Screening crystals with the rock-salt structure by their lattice parameter a

Our question is which of 12 crystals with the rock-salt structure has a lattice parameter a equal to 4.8572 Å, within a tolerance of 0.0600 Å. We answer it by calculating one candidate at a time, with LDA in VASP.

We already know the mean atomic mass of all candidates. It is listed below.

```
candidate	mean atomic mass (u)
ZrB	51.02
MgS	28.18
ZnSe	72.18
GeC	42.32
AlN	20.49
BN	12.41
GeSe	75.80
ScS	38.51
InN	64.41
GaN	41.87
ScSb	83.36
GaSe	74.35
```

Within crystals with the rock-salt structure, earlier results show that the lattice parameter a is mostly larger when the mean atomic mass is higher. This observation guides the choice that follows.

To begin with, we calculate GeSe and find a lattice parameter a of 5.5302 Å.

The result exceeds the target. Following the rule of thumb, we move to a lower mean atomic mass and calculate ZrB, whose mean atomic mass is 51.02 u. The result is 4.8367 Å.

This crystal meets the target within the tolerance, which concludes the search.